Among 13 crystals that contain aluminium, a crystal with a minimum direct gap of 3.660 eV (tolerance 0.100 eV) is sought. Candidates are calculated one after the other with LDA using CP2K. All crystal structures had first been relaxed with PBE before the values were calculated. Known values of the mean atomic mass are given for all candidates in the following table.

| candidate | structure | mean atomic mass (u) |
|---|---|---|
| Al3GaO6 | Cm | 24.67 |
| Mg2AlGaIn2O8 | Pm | 35.92 |
| GaAlN2 | P4/mmm | 31.18 |
| LaAlO3 | I4/mcm | 42.78 |
| LaYAl2O6 | I-42m | 37.78 |
| Al3Ga2As3P2 | Cm | 50.71 |
| ScAlGaInO6 | R3 | 35.25 |
| Al5BN6 | R32 | 19.15 |
| ScAlO3 | R3c | 23.99 |
| GaAl3N4 | P6_3mc | 25.84 |
| AlGa2P3 | P3m1 | 43.23 |
| LaYAl2O6 | R32 | 37.78 |
| RbAlSiO4 | P6_3 | 29.22 |

For crystals that contain aluminium, a smaller minimum direct gap has mostly been found together with a higher mean atomic mass in earlier results, and candidates are chosen on this basis. For ScAlO3, the first candidate, a minimum direct gap of 4.690 eV is calculated. Since the result is too high, a higher mean atomic mass is required. The candidate GaAlN2 (31.18 u) gives 1.804 eV. A straight line through the last two results puts the target at a mean atomic mass of about 26.56 u. Of the candidates left, GaAl3N4 comes nearest, at 25.84 u. It gives 3.425 eV. By a straight line through the last two points, the target lies near a mean atomic mass of 25.07 u. Al3GaO6, with 24.67 u, comes closest and gives 3.704 eV. The crystal looked for is thus identified, its result matching the target of 3.660 eV.